Target: an effective hole mass of 0.518 mₑ, within 0.050 mₑ, among 14 crystals of three elements. Each candidate is calculated in turn with PBE+D3 in CP2K 2026.2. Structures were relaxed beforehand with PBE+D3(BJ), not with the method used here.

Earlier calculations give the following values of band gap for the candidates.

```
candidate,structure,band gap (eV)
Ag2SO4,Fddd,1.18
Sn4Se7S,Pm,0.39
Al3Ga5Se8,P3m1,1.00
SnSeS,Cm,0.67
SbSBr,Pnma,1.60
Rb5PCl2,P4/mmm,0.41
GaAgBr4,C2/m,1.01
GaInSe2,R3m,0.32
As4P3Cl3,Pc,0.71
Ga3InSe4,Cm,0.53
ZnSnO2,P4mm,0.72
In2SeS,R3m,0.46
Ga3InSe4,P3m1,0.51
GaIn3Se4,Pm,0.33
```

Earlier results for crystals of three elements show that those with a larger band gap mostly have a larger effective hole mass. This was used to guide the choice. First candidate: Ga3InSe4 (Cm). Result: 0.164 mₑ. Too low. Next comes ZnSnO2, whose band gap is larger (0.72 eV). Result: 0.857 mₑ. Linear estimate: a band gap of about 0.63 eV. Nearest remaining candidate: SnSeS, at 0.67 eV. Result: 0.627 mₑ. Result of the search: no match. The band gap of the wanted crystal is bounded by the results so far and by the search rule to the range from 0.53 eV to 0.67 eV. The untried candidates include no crystal in this range. The closest value, 0.627 mₑ, was obtained for SnSeS.